The aim here is to find the pressure at which LaVO4 (I4_1/amd) has a density of 4.888 g/cm³ to within 0.008 g/cm³. We address this with LDA in Quantum ESPRESSO. Runs are available at 0, 1.5, 3 and 4.5 GPa and at no other settings.

Our first calculation was done at 3 GPa. It yields 4.938 g/cm³. The value so far is too high. Since pressure raises the density, the next run moved to 1.5 GPa, which gave 4.884 g/cm³.

The result falls within the tolerance, so this setting is the one we keep. An interpolation between the runs places a value of exactly 4.888 g/cm³ at roughly 1.61 GPa.